Finding the shear strain between [001] and [010] at which TaCoCu (Cmcm) reaches a target maximum atomic spin moment

To find the shear strain between [001] and [010] that brings the maximum atomic spin moment of TaCoCu (Cmcm) to 0.88 μB (tolerance 0.01 μB), we ran a series of PBEsol calculations in GPAW 26.7.0. Only the settings 0, +1.5, +3 and +4.5 % are accessible in the present set of runs.

A first calculation at 0 % results in 0.75 μB.
+1.5 % was tried next, because the first run, made at the end of the range of settings, gave a value that was too low and left candidates on one side only. It gave 0.82 μB.
At +3 %, the setting closest to the linear estimate of +2.8 %, the result is 0.88 μB.
No further settings were tried, as this value falls within the tolerance. The search thus required three runs.